## Share of Si replaced by Sn and the lattice parameter b of Si (P6_3/mmc)

The task for Si (P6_3/mmc) is to find the share of Si replaced by Sn that brings its lattice parameter b to 7.35 Å, within 0.07 Å, using PET-MAD-S 1.6 calculations in UPET 0.3.1. Only 0, 12.5, 50, 75 and 100 % are available as settings for the runs.

The search starts at 0 %, which gives 6.63 Å. Since the opening run already used the extreme setting and fell short, the search can only move one way from here. Running 12.5 % next: 6.82 Å.

Fitting a straight line to the last pair of runs points to about 47 %. At 50 %, the nearest setting on offer, the result is 7.36 Å. This meets the tolerance. Search finished.